**Screening crystals of space group I-4m2 for mean nearest-neighbour distance**

Among 12 crystals of space group I-4m2, the one sought has a mean nearest-neighbour distance of 2.649 Å, allowing 0.030 Å. Its mean nearest-neighbour distance is obtained candidate by candidate with MACE-MPA-0 in MACE. The mean atomic mass of each candidate is already known:

```
candidate   mean atomic mass (u)
SmGa2FeNi                  80.87
GaIn2Sb3                  110.77
TiSnSe4                    80.41
Ta2Al3N3O4                 45.74
CrMoB2                     42.39
Sc2GeTe2S2                 68.84
InSn                      116.76
TaAlO4                     45.32
MgCd2Se3                   81.01
AlIn2P3                    58.26
AlNiCu                     49.74
Mg2Zn3O5                   32.47
```

For crystals of space group I-4m2, earlier results show that the mean nearest-neighbour distance is mostly larger where the mean atomic mass is higher. This rule guides which candidate comes next.

1. SmGa2FeNi comes first. Its mean nearest-neighbour distance is 2.570 Å.
2. The value is below the target. A candidate with a higher mean atomic mass, MgCd2Se3 at 81.01 u, gives 2.648 Å.

Here the crystal that was looked for is found, and no further candidates are needed.